The electron affinity of 13 films with (010) faces is not yet known. One with 4.565 eV, within 0.070 eV, is wanted. They are calculated one at a time with rev-vdW-DF2 in CP2K. All calculations start from structures relaxed with r2SCAN.

The candidates and their band gaps from earlier calculations are listed in the table.

| candidate | crystal structure | film | band gap (eV) |
|---|---|---|---|
| Al2GaAsP2(010) | Imm2 | 7.8 Å | 1.249 |
| AlGa3PN3(010) | Cm | 5.0 Å | 1.292 |
| Sc3In2N5(010) | Immm | 6.8 Å | 1.237 |
| RuPSe(010) | P2_1/c | 5.9 Å | 0.224 |
| Al4GaSb5(010) | Imm2 | 10.9 Å | 0.618 |
| MgSiN2(010) | Pna2_1 | 16.2 Å | 3.002 |
| LiInSe2(010) | Pna2_1 | 4.2 Å | 2.183 |
| Sr3As4(010) | Fdd2 | 8.9 Å | 0.653 |
| GaAlN2(010) | Cm | 6.3 Å | 2.277 |
| ScAl5N6(010) | C2/m | 13.2 Å | 0.989 |
| TaTlS3(010) | Pnma | 6.9 Å | 2.033 |
| GaIn2AsP2(010) | Imm2 | 18.4 Å | 0.644 |
| Y2Si2O7(010) | P2_1/c | 16.2 Å | 4.069 |

In films with (010) faces, band gap and electron affinity mostly move in opposite directions, according to earlier results. So a larger band gap points to a smaller electron affinity. This guides the choice. The first calculation, for RuPSe(010), gives 4.859 eV. The value is too high. So the next pick is Sr3As4(010), whose band gap is larger, at 0.653 eV. It gives 2.773 eV. By a straight line through the last two results, the target lies near a band gap of 0.284 eV. Al4GaSb5(010) comes closest among the rest (0.618 eV) and gives 4.243 eV. After three runs, the search stops here. The wanted crystal should have a band gap from 0.224 eV to 0.618 eV. This follows from the results so far and the search rule. No remaining candidate lies in that window. The closest result was for RuPSe(010), with 4.859 eV.